### Screening crystals that contain nitrogen for a desired density

Among 16 crystals that contain nitrogen, one with a density of 6.787 g/cm³ within 0.300 g/cm³ is sought. Candidates are calculated one after the other with PBE using CP2K. The following table lists the known mean atomic mass of each candidate.

| candidate | structure | mean atomic mass (u) |
|---|---|---|
| TiWN2 | Pmm2 | 64.93 |
| Sc2AlN3 | Immm | 26.49 |
| Sr2IN | R-3m | 79.04 |
| ScAl2GaN4 | P-42m | 28.08 |
| YSc3InN5 | Cm | 40.86 |
| TiWN2 | P-3m1 | 64.93 |
| Nb4N5 | I4/m | 49.07 |
| Zr2CN | R-3m | 52.12 |
| InBN2 | P-4m2 | 38.41 |
| Nb4CS2N | P-3m1 | 57.72 |
| ZrN | rock salt | 52.62 |
| Zr2HfCN2 | P-3m1 | 66.83 |
| GaAl3N4 | Pm-3m | 25.84 |
| KLiPbN2 | P-4m2 | 56.25 |
| B5SbN6 | P3m1 | 21.65 |
| TaNbCN | R3m | 74.97 |

Earlier results for crystals that contain nitrogen show that those with a higher mean atomic mass mostly also have a higher density. This tendency guides the choice of candidates here.

The search begins with TiWN2 (Pmm2), for which the calculation gives 10.858 g/cm³.

To lower the result, a candidate with a lower mean atomic mass is selected, namely InBN2 (38.41 u). It yields 6.198 g/cm³.

The straight line defined by the last two results reaches the target at a mean atomic mass of approximately 41.76 u. The next calculation is therefore made for YSc3InN5, whose mean atomic mass of 40.86 u is closest, and gives 5.412 g/cm³.

The value obtained for YSc3InN5 moved in the wrong direction, indicating that the mean atomic mass is not all that governs the result. To raise the result, a candidate with a higher mean atomic mass is selected, namely Zr2CN (52.12 u). It yields 6.801 g/cm³.

With this result, the crystal sought has been found, the target of 6.787 g/cm³ having been met after four runs.